Task: find the biaxial strain in the (10-10) plane that gave Re (hcp) a volume per atom of 15.484 Å³, to within 0.050 Å³. The calculations were done with PBE in VASP 6.6.1. The available settings were -3, -1.5, 0, +1.5 and +3 %, and no calculations were made between or beyond them.

At 0 %, the first calculation gave 14.932 Å³. At this stage the value was too low. It is known that stretching a crystal usually gives it more volume. The search therefore continued with +3 %, and the result was 15.483 Å³. With 15.483 Å³ at +3 %, the target of 15.484 Å³ was met after two runs.